The aim is to find, among 11 crystals of space group P6_322, one with a mean nearest-neighbour distance of 1.37 Å to within 0.05 Å. Each candidate is calculated in turn with PBE in VASP. For every candidate, the mean atomic mass is known beforehand and given below.

| candidate | mean atomic mass (u) |
|---|---|
| SiO2 | 20.0 |
| SnO2 | 50.2 |
| CO2 | 14.7 |
| Zr3C | 71.4 |
| LiMnF3 | 23.8 |
| Zr3N | 71.9 |
| Zr3Se | 88.2 |
| Al5Mo | 38.5 |
| Co3N | 47.7 |
| TaAl5 | 52.6 |
| Mg3N | 21.7 |

For crystals of space group P6_322, earlier results link a higher mean atomic mass to a larger mean nearest-neighbour distance in most cases. Candidates are picked with this in mind. First, Zr3Se: the result is 2.59 Å. Too high. The next choice is SiO2, whose mean atomic mass of 20.0 u is lower, and its result is 1.62 Å. Since the value is above the target, we turn to CO2, with a lower mean atomic mass of 14.7 u. It returns 1.39 Å. With this, the crystal that was looked for is found.